**Finding the strain along [1-100] under uniaxial stress at which WS2 (R3m) reaches a target density**

Calculations with optB88-vdW in CP2K are used to find the strain along [1-100] under uniaxial stress at which the density of WS2 (R3m) equals 7.57 g/cm³ to within 0.01 g/cm³. Only the settings -2.4, -1.6, -0.8 and 0 % were available for the runs.

With 0 % as the first setting, the result is 7.51 g/cm³. It is known that stretching a crystal usually lowers its density. With the present value too low, the next run therefore uses -0.8 %, which yields 7.54 g/cm³.

Linear estimation from the last two runs gives about -1.60 %. Of the available settings, -1.6 % lies nearest, and it yields 7.57 g/cm³. This is within the tolerance, so the search ends here.